This search goes through 10 crystals of two elements looking for a density of 5.05 g/cm³, within 0.40 g/cm³. We run r2SCAN+rVV10 in the unnamed plane-wave code on one candidate at a time.

Here is the mean atomic mass of each candidate, which we already know:

| candidate | structure | mean atomic mass (u) |
|---|---|---|
| MoTe2 | CdI2 type | 117.05 |
| TiS3 | P2_1/m | 36.01 |
| AuBi | P4/mmm | 202.97 |
| PbS | Cmcm | 119.63 |
| InS | Pnnm | 73.44 |
| Ge3Sn | P3m1 | 84.15 |
| Sc2O3 | R-3c | 27.58 |
| WB | I4_1/amd | 97.33 |
| CoP2 | P2_1/c | 40.29 |
| In2O3 | Pbcn | 55.53 |

Previous calculations on crystals of two elements show a pattern: where the mean atomic mass is higher, the density is mostly higher as well. This steers our choice.

1. We began with Ge3Sn, whose density comes out at 5.48 g/cm³.
2. Too high. Going to a lower mean atomic mass, we tried InS (73.44 u) and got 5.16 g/cm³.

This crystal meets the target of 5.05 g/cm³, which completes the search.